# Band gap of Sb3AsSe3 (R3m) as a function of strain along [1-100] under uniaxial stress

At which strain along [1-100] under uniaxial stress does the band gap of Sb3AsSe3 (R3m) come to 0.723 eV, within 0.009 eV? The question is addressed by calculations with LDA, carried out in VASP. Runs can be carried out at -2.4, -1.2, 0, +1.2 and +2.4 %, and at no other settings.

A first calculation is made at +2.4 % and gives 0.796 eV. Because the opening run at the extreme end of the range already produced a value above the target, the search could move in one direction only. At +1.2 % the result was 0.757 eV. According to a linear estimate from the last two runs, the target lies at about +0.2 %. A run at the nearest available setting, 0 %, gives 0.717 eV. Since the target of 0.723 eV is met within the tolerance, the search stops here.